The question for this part of the work was at what biaxial strain in the (100) plane the band gap of Ta3NbO10 (Pm) comes to 1.563 eV, within 0.007 eV. We answered it with PBEsol calculations in VASP 6.6.1. Our runs are restricted to 0, +1.5, +3 and +4.5 %, which means any answer must come from among these points.

At 0 %, the first calculation returned 1.732 eV. After the first run, made at an extreme of the range, came out too high, the direction of the search was fixed, and the following run at +3 % produced 1.560 eV. This lies within the tolerance, so the search ended here after two runs.